## Finding the share of Ga replaced by In that gave GaP (zinc blende) a set lattice parameter a

Goal: a lattice parameter a of 5.79 Å (within 0.02 Å) for GaP (zinc blende), to be reached by adjusting the share of Ga replaced by In. All runs used AM05 in SIESTA. Only the settings 0, 25, 50, 75 and 100 % were available for runs.

The series began at 100 %, with a result of 5.91 Å.

The result of the first run, made at an end of the range of settings, was too high. That left only the settings on one side. 50 % was tried next and gave 5.69 Å.

The last two results, joined by a straight line, put the target near 73 %. The next run was at 75 %, the closest available, and gave 5.80 Å.

The result lay within the tolerance, so the search stopped there.